### Finding the strain along [001] under uniaxial stress that gives SnPb2S3 (I4/mmm) the wanted mean nearest-neighbour distance

Using SCAN in VASP, we look for the strain along [001] under uniaxial stress at which the mean nearest-neighbour distance of SnPb2S3 (I4/mmm) equals 2.939 Å to within 0.003 Å. Keep in mind that calculations are available only at -1.5, -0.75, 0, +0.75 and +1.5 %, so the answer has to be one of these settings.

The calculation at 0 % comes out at 2.914 Å. So far the result is too low. Recall that stretching a crystal usually moves its atoms apart. Following that, we try +1.5 % next and obtain 2.940 Å.

That is close enough to the target of 2.939 Å, and the search ends after two runs. If we interpolate between the runs, we expect precisely 2.939 Å at about +1.442 %.